Finding the biaxial strain in its plane that gives TaS2 (single layer) a chosen film height

Calculations with PBEsol in VASP 6.6.1 are used to find out at which biaxial strain in its plane the film height of TaS2 (single layer) equals 3.141 Å, within 0.005 Å. Only the following settings are available for runs: -2.4, -1.2, 0, +1.2 and +2.4 %.

We begin at 0 % and obtain 3.117 Å. The value is below the target. With only one run we do not yet know the direction, so we try +2.4 % and obtain 3.067 Å. From a straight line through the last two points we estimate −1.2 %. The closest setting available is −1.2 %, giving 3.143 Å. The value falls within the tolerance, so no further runs are needed. In all, the search took three runs.

The following table gathers each run mentioned above, arranged in the order in which it was made.

| strain (%) | height (Å) |
|---|---|
| 0 | 3.117 |
| 2.4 | 3.067 |
| −1.2 | 3.143 |